The aim was to find the strain along [100] under uniaxial stress at which the uniaxial stress of LaYAl2O6 (Imm2) reached -5.5 GPa within 0.5 GPa. This was determined from PBEsol calculations in VASP 6.6.1. The grid of settings comprised -1.6, -0.8, +0.8 and +1.6 % only.

Starting at +0.8 %, we obtained 2.6 GPa. The run so far had given a value that was too high. The next setting, -1.6 %, was taken on the side indicated because more stretching needs more tensile stress. It yielded -5.5 GPa. This lay close enough to the target of -5.5 GPa, and the search stopped after two runs.